The volume per atom of GaAlN2 (R3m) is to be brought to 10.651 Å³, within 0.030 Å³, by adjusting the biaxial strain in the (0001) plane. Each run is a PBEsol calculation in Quantum ESPRESSO. The settings open to calculation are restricted to -1.6, -0.8, 0, +0.8 and +1.6 %.

A first run at 0 % gives 10.946 Å³. The value so far is too high. Since stretching a crystal usually gives it more volume, the next setting is -0.8 %, which gives 10.807 Å³. Drawing a straight line through the two latest results gives roughly -1.70 %. The run is made at -1.6 %, the nearest available, and returns 10.670 Å³. The result meets the target within the tolerance, and the search stops here, after three runs.